We are given 12 crystals of space group I-4m2 and wish to find one whose minimum optical phonon frequency lies within 6.00 cm⁻¹ of 42.30 cm⁻¹. The minimum optical phonon frequency is computed for a single candidate at a time, with PET-OMat-S in UPET 0.3.1.

Earlier calculations have provided the bulk modulus for every candidate. These are collected in the following table.

```
candidate   bulk modulus (GPa)
Al3PN2                  139.55
CdCo2O3                 114.55
ZnCd2Te2Se               39.43
TiCu2Ag                 125.50
Ge4Sn                    50.53
TaAlGa2                 133.04
FeCo2Ni                 178.48
LaCoCuGe2                97.57
FePdB2                  217.60
CeFeCoGe2               113.03
TiPtRuSi2               181.80
Mn2HgTe3                 32.30
```

For crystals of space group I-4m2, earlier results indicate that the minimum optical phonon frequency is mostly higher where the bulk modulus is higher. We let this steer the search.

The first candidate is CdCo2O3, whose minimum optical phonon frequency comes out at 79.04 cm⁻¹. That is too high, so we turn to a crystal with a lower bulk modulus: Ge4Sn, whose bulk modulus is 50.53 GPa. It gives 45.61 cm⁻¹. That matches the target of 42.30 cm⁻¹, so this crystal is the one sought.